Our goal is a crystal with an elastic constant C11 of 323.81 GPa, within 10.00 GPa, among 14 crystals that contain lead. With PBEsol in CP2K, we calculate one candidate at a time until we find one.

Before starting, we gather the formation energy of each candidate from earlier calculations in the following table.

| candidate | structure | formation energy (eV/atom) |
|---|---|---|
| ZrPb2O6 | P-3m1 | −1.588 |
| Ca3La3Pb2 | R-3m | −0.353 |
| PbZrO3 | cubic perovskite | −2.492 |
| Zn2PbN2 | P-3m1 | 0.277 |
| Pb2SbCl | P3m1 | −0.379 |
| CdPbSe2 | P3m1 | −0.408 |
| LuTaPb2O6 | R3 | −2.349 |
| AgAuPb2 | Heusler | 0.099 |
| GePbTeSe | P4/mmm | −0.203 |
| HfPbO3 | cubic perovskite | −2.656 |
| Li2SnPbTe4 | I-4 | −0.383 |
| GePbTeS | R3m | −0.326 |
| ZnPbS2 | R-3m | −0.494 |
| SnPbSeS | R3m | −0.523 |

We can guide the search with a trend seen in earlier results for crystals that contain lead: where the formation energy is higher, the elastic constant C11 is mostly lower.

The first candidate is GePbTeSe, and the calculation gives 87.98 GPa. The result lies below the target. Following the rule of thumb, we pick a crystal whose formation energy is lower, namely LuTaPb2O6 (−2.349 eV/atom), and obtain 198.04 GPa. That falls short of the target, so we move to HfPbO3, which has a lower formation energy of −2.656 eV/atom. The calculation gives 346.33 GPa. A straight line through the last two results puts the target at a formation energy of about −2.609 eV/atom. Of the candidates left, PbZrO3 is closest, at −2.492 eV/atom. It gives 322.24 GPa. This matches the target of 323.81 GPa, so the search stops after four runs.